The task is to find which of 17 crystals with the fluorite structure has a Fermi velocity of 6.835 ×10⁵ m/s, within 0.300 ×10⁵ m/s. The Fermi velocity is computed with PBEsol in CP2K 2026.2, one candidate at a time.

For each candidate we already have the volume per atom from previous calculations, as listed here:

| candidate | volume per atom (Å³) |
|---|---|
| CaSi2 | 23.316 |
| CoMo2 | 15.296 |
| CoSi2 | 12.582 |
| AuSb2 | 26.687 |
| PdSn2 | 23.473 |
| ScH2 | 8.757 |
| HfSi2 | 19.914 |
| NiSi2 | 13.081 |
| LuH2 | 10.100 |
| IrSn2 | 22.246 |
| VO2 | 8.658 |
| RhSn2 | 22.353 |
| TiSi2 | 17.009 |
| TiH2 | 7.030 |
| TaAl2 | 20.163 |
| IrO2 | 9.767 |
| TiAl2 | 19.593 |

Earlier results for crystals with the fluorite structure show that those with a larger volume per atom mostly have a higher Fermi velocity. We use this to guide the choice of the next candidate.

Starting with TiAl2, we obtain 4.129 ×10⁵ m/s. To bring the value up toward the target, we try a larger volume per atom. AuSb2, at 26.687 Å³, gives 11.332 ×10⁵ m/s. The last two results, joined by a straight line, indicate a volume per atom of about 22.258 Å³. The next candidate is therefore IrSn2, whose volume per atom of 22.246 Å³ is closest, and the calculation gives 7.034 ×10⁵ m/s. That meets the requirement, and this crystal is the one the search was after. The search took three runs.